### Searching crystals of space group F-43m that contain bismuth for a given volume per atom

Target: a volume per atom of 21.07 Å³, give or take 0.30 Å³. Candidates: 10 crystals of space group F-43m that contain bismuth. Method: SevenNet-0 in SevenNet, one crystal per run.

Each candidate with its mean atomic mass, which we already have:

\begin{tabular}{lr}
\hline
candidate & mean atomic mass (u) \\
\hline
KSrZrBiO6 & 52.29 \\
BaNaZrBiO6 & 55.65 \\
BaNaHfBiO6 & 64.38 \\
AgAu2Bi & 177.70 \\
KSrTiBiO6 & 47.96 \\
Au4PbBi & 200.68 \\
BaNaTiBiO6 & 51.32 \\
BaNaSnBiO6 & 58.40 \\
BaSrFeBiO6 & 58.58 \\
KSrHfBiO6 & 61.02 \\
\hline
\end{tabular}

In earlier results for crystals of space group F-43m that contain bismuth, mean atomic mass and volume per atom mostly rise together: a higher mean atomic mass, a larger volume per atom. That tells us where to look. We start with BaNaSnBiO6, which gives 14.85 Å³. Since that is too low, we pick a crystal with a higher mean atomic mass, namely AgAu2Bi at 177.70 u. It gives 21.09 Å³. So this is the crystal we were looking for.